The task is to find, among 15 crystals of space group C2, one whose minimum optical phonon frequency is 98 cm⁻¹, within 4 cm⁻¹. Candidates are calculated one after another with PET-MAD-S 1.6 in UPET 0.3.1. The candidates and their bulk modulus, as found in earlier calculations, are these:

```
candidate   bulk modulus (GPa)
Ga4As3F3                    47
In2AsP                      60
Al4N3F3                    129
Ge2Se3S                     22
TaNbN2                     270
Mg10AlTl                    40
In2Cu2Se3S                  61
Cd2Sn2AsP3                  59
Al5Sb2AsN2                  89
Mg10GaTl                    37
Cd2Si2Sb3P                  54
Al5As2P3                    74
Ga4N3F3                    149
Si2Ge3PbN8                 202
Cd2Sn2Sb3P                  45
```

For crystals of space group C2, earlier results show that the minimum optical phonon frequency is mostly higher where the bulk modulus is higher. We let this guide the search. First up is Ga4As3F3, which gives 68 cm⁻¹. That's too low, so next is a crystal with a higher bulk modulus: Al5Sb2AsN2, at 89 GPa. It gives 101 cm⁻¹. The value is within the tolerance, so the search ends with this crystal after two runs.